We wish to know the biaxial strain in the (100) plane at which the electronic permittivity of InPS4 (I-4) comes to 6.144, give or take 0.010. Calculations with PBEsol, carried out in the unnamed code, will settle the question. The settings at which a run can be made are -1.5, -0.75, 0, +0.75 and +1.5 %, and none besides.

Starting at -0.75 %, the result is 6.069. The result falls short of the target, and one run gives no sense of direction, so the next trial is at +0.75 %. It returns 5.926. The straight line through the last pair of points crosses the target at about -1.54 %, so the next run is at -1.5 %, the nearest setting. It yields 6.148. We are within the tolerance, so the search is complete.